# Tuning the volume per atom of YRu3SiSn (P-6m2) by means of the biaxial strain in the (0001) plane

This workflow searches for the biaxial strain in the (0001) plane that brings the volume per atom of YRu3SiSn (P-6m2) to 18.463 Å³ (tolerance 0.050 Å³). Each run is a PET-OMat-S calculation in UPET. Only the settings 0, +1.2, +2.4 and +3.6 % are available for runs in this workflow.

At 0 %, the initial run yields 18.067 Å³. Because stretching a crystal usually gives it more volume and the current value is too low, the workflow selects +2.4 % as the next setting. It returns 18.566 Å³.

Since 0 % and +2.4 % bracket the target, +1.2 % is tried next and gives 18.320 Å³. Neither +1.2 % nor +2.4 % gives a result within the tolerance, although the target of 18.463 Å³ lies between their values and no setting exists between them. The best available is +2.4 % with 18.566 Å³. By straight-line interpolation, the target would be reached at about +1.9 %.